The task: among 11 crystals of four elements, find one with a formation energy of -1.239 eV/atom, within 0.070 eV/atom. Each candidate takes a SevenNet-l3i5 calculation in SevenNet, run one after another. For guidance we use the mean atomic mass, which is known for all candidates:

| candidate | mean atomic mass (u) |
|---|---|
| Ni2Cu3Pd4Sn3 (P3m1) | 90.8 |
| Ta2NbCN2 (P3m1) | 82.5 |
| Mg4Te2SeS (P4/mmm) | 57.9 |
| HfTiGe2O8 (I-4m2) | 41.6 |
| Al2GaInN4 (I-4) | 36.8 |
| KLiH2O2 (Amm2) | 13.3 |
| Ge6TeSe2S3 (P4/mmm) | 68.1 |
| Al2Tl2CoAu (R-3m) | 119.8 |
| ZnCu2SnO4 (P-3m1) | 46.9 |
| Mg2GaAgS4 (Pmn2_1) | 44.3 |
| RbLaIrO4 (I4mm) | 68.7 |

Among crystals of four elements, a higher mean atomic mass mostly goes with a higher formation energy, according to earlier results. This helps us choose.

First comes Ge6TeSe2S3: -0.139 eV/atom. Since the value is too high, the next candidate has a lower mean atomic mass: KLiH2O2 with 13.3 u, giving -1.257 eV/atom. That is close enough to the target of -1.239 eV/atom, so this crystal is the answer.